# Search over pressure for the lattice parameter a of NaLi2TiCuSe4 (P-42m)

Goal: find the pressure at which the lattice parameter a of NaLi2TiCuSe4 (P-42m) reaches 6.24 Å, within 0.01 Å. Calculated with PBE in CP2K. We can compute at 0, 1, 2 and 4 GPa and at no other settings.

Run 1, at 0 GPa, gives 6.32 Å.

So far the value is too high. We know that pressure usually shortens the lattice parameters. That points to 1 GPa, which gives 6.23 Å.

The result is within the tolerance. The search is finished after two runs.

Interpolation puts exactly 6.24 Å at roughly 0.89 GPa.